For NbReMo2S8 (single layer), the biaxial strain in its plane is varied until the mean nearest-neighbour distance equals 2.4348 Å within 0.0010 Å. All runs use PBE in SIESTA 5.4.2. Runs can be performed at the following settings only: 0, +1, +2 and +3 %.

First, 0 % is tried, giving 2.4212 Å. The value so far is too low. Since stretching a crystal usually moves its atoms apart, +2 % was run next. It gave 2.4354 Å.

The target is met at +2 %, with 2.4354 Å, after two runs. Interpolation between runs puts exactly 2.4348 Å at about +1.92 %.